A screen of crystals of space group Pmm2 for a chosen shear modulus

The task: find, among 10 crystals of space group Pmm2, one with a shear modulus of 24.83 GPa, to within 3.00 GPa. Each candidate is calculated separately with PET-OMat-S in UPET. Earlier calculations give the mean nearest-neighbour distance of each candidate:

| candidate | mean nearest-neighbour distance (Å) |
|---|---|
| Fe2Ni3PdPt2 | 2.59 |
| MnFeNiPd | 2.57 |
| MnFeNi4Pt2 | 2.54 |
| ZrVSiGe | 2.59 |
| Co4Ni3Cu5 | 2.48 |
| AlGaIn2Sb3As | 2.67 |
| Ti3Al3Ru2 | 2.62 |
| AlGaIn2AsP3 | 2.46 |
| In3Cu4Sn | 2.63 |
| NbV5CoRh | 2.43 |

For crystals of space group Pmm2, a larger mean nearest-neighbour distance mostly means a lower shear modulus. We use this to choose the next candidate. The search begins with Fe2Ni3PdPt2, which gives 88.11 GPa. Above the target. Next candidate: AlGaIn2Sb3As, with a larger mean nearest-neighbour distance of 2.67 Å. Result: 23.64 GPa. That matches the target. The search stops here.